Among 15 films with (0001) faces, I look for one with a surface energy of 1.2 J/m², within 0.1 J/m², calculating one candidate at a time with rigid-ion Morse in LAMMPS. From earlier calculations, the candidates have the following values of mean nearest-neighbour distance.

| candidate | crystal structure | film | mean nearest-neighbour distance (Å) |
|---|---|---|---|
| ZnSnO3(0001) | R-3 | 14.3 Å | 1.9971 |
| Al2O3(0001) | R-3c | 12.9 Å | 1.7711 |
| SiO2(0001) | P3_221 | 7.3 Å | 1.5371 |
| MgO(0001) | P6_3/mmc | 8.5 Å | 2.0246 |
| MgTiO3(0001) | R-3 | 4.7 Å | 1.7822 |
| TiNiO3(0001) | R-3 | 4.6 Å | 1.7794 |
| Gd2O3(0001) | R-3c | 10.1 Å | 2.2048 |
| MgGeO3(0001) | R-3 | 13.8 Å | 1.8815 |
| Li2MnO2(0001) | P-3m1 | 20.9 Å | 2.0344 |
| Ti3Zn2O8(0001) | R-3m | 4.7 Å | 1.9513 |
| MgSiO3(0001) | R-3 | 4.6 Å | 1.8363 |
| MgSnO3(0001) | R-3 | 4.8 Å | 1.9732 |
| TiCoO3(0001) | R-3 | 9.3 Å | 1.9319 |
| TiZnO3(0001) | R-3 | 9.4 Å | 1.9250 |
| CaSnO3(0001) | R-3 | 15.2 Å | 2.0838 |

For films with (0001) faces, earlier results show the surface energy mostly falling as the mean nearest-neighbour distance rises. I use this to pick the next candidate.

1. The first candidate is Li2MnO2(0001), with a surface energy of 0.7 J/m².
2. That is too low, so I take a crystal with a smaller mean nearest-neighbour distance next: TiZnO3(0001), whose mean nearest-neighbour distance is 1.9250 Å. It gives 1.0 J/m².
3. Going by a straight line through the last two results, the target lies near a mean nearest-neighbour distance of 1.8521 Å. The closest remaining candidate is MgSiO3(0001), at 1.8363 Å, which gives 1.5 J/m².
4. From the last two results, a straight line gives about 1.8895 Å for the mean nearest-neighbour distance. I take MgGeO3(0001) (1.8815 Å), the nearest candidate left, and get 1.2 J/m².

That is within the tolerance, so this is the crystal the search was for.